Among 13 crystals that contain aluminium, one with a band gap of 1.241 eV to within 0.100 eV is sought. Candidates are calculated one after another, using r2SCAN in GPAW. Structural relaxation preceded the calculations and was carried out with PBE. The following table lists the mean atomic mass, already known, for each candidate.

| candidate | mean atomic mass (u) |
|---|---|
| YAlGa4N6 (Cm) | 39.9 |
| Al5GaP6 (Pmm2) | 32.5 |
| YAlO3 (cubic perovskite) | 32.8 |
| Al3Sb2As (I-4m2) | 66.6 |
| Al6As5P (P31m) | 47.3 |
| AlGaIn8As4P6 (P1) | 75.0 |
| AlCu (WC type) | 45.3 |
| Al3AsP2 (Pmm2) | 36.3 |
| Al2BiAs (R3m) | 84.5 |
| AlGaInAs3 (P3m1) | 72.7 |
| ScAlGaN3 (P3m1) | 30.6 |
| LaYAl2O6 (P4/mmm) | 37.8 |
| MgZnAl4O8 (F-43m) | 23.3 |

Within crystals that contain aluminium, earlier results associate a higher mean atomic mass mostly with a smaller band gap, which guides the choice.

Starting with Al3AsP2, the calculated band gap is 1.629 eV. As the result lies above the target, YAlGa4N6 is chosen next for its higher mean atomic mass of 39.9 u. It yields 2.500 eV. The result for YAlGa4N6 moved away from the target, contrary to the rule of thumb, so the mean atomic mass alone does not determine the outcome. The search continues. Since the value exceeds the target, the search moves to a higher mean atomic mass and takes Al6As5P (47.3 u). Its result is 2.143 eV. The last two results, taken on a straight line, reach the target at a mean atomic mass of approximately 66.0 u. The candidate closest to this value is Al3Sb2As (66.6 u), for which the result is 1.295 eV. With this result the target of 1.241 eV is met within the tolerance, and the search among the crystals ends here.